Calculations with r2SCAN, run in the unnamed plane-wave code, are used to find the share of Ge replaced by Si at which ZnGeO3 (R3c) has a mean nearest-neighbour distance of 1.8264 Å to within 0.0040 Å. No settings other than 0, 25, 75 and 100 % are available for calculation.

The first run, at 100 %, gives 1.8168 Å. The first run used a setting at one end of the available range, and its value was too low. Only settings on one side therefore remain, and the next is 25 %, which gives 1.8686 Å. By a linear estimate the target lies at about 86 %. The nearest setting is 75 %, and it returns 1.8274 Å. That is close enough to 1.8264 Å, and the search finishes here.